We determine the strain along [1-100] under uniaxial stress at which GaInSb2 (P3m1) attains a maximum zone-centre phonon frequency without LO shift of 202.34 cm⁻¹ to within 0.40 cm⁻¹, using PBE in GPAW. Calculations are available only at -3, -1.5, 0, +1.5 and +3 %.

A first calculation at +3 % returns 193.33 cm⁻¹. The opening run at the edge of the range produced a value that is too low. With one side excluded, the search continues at 0 %, which yields 196.53 cm⁻¹. The last step went in the right direction but not far enough, so -1.5 % is next. It gives 199.81 cm⁻¹. Linear estimation from the two latest runs gives about -2.7 %. The nearest available setting is -3 %, which returns 202.24 cm⁻¹. This value falls inside the tolerance, which concludes the search.